This search finds the biaxial strain in the (10-10) plane for which the volume per atom of AlN (wurtzite) equals 10.604 Å³ within 0.020 Å³. Calculations: PBEsol, VASP. The available settings are 0, +1, +2 and +3 %. No other settings can be run.

A first calculation at 0 % returns 10.460 Å³. Because stretching a crystal usually gives it more volume, a result that is too low calls for a move toward +1 %. That run gives 10.604 Å³. That is close enough to 10.604 Å³. The search stops after two runs.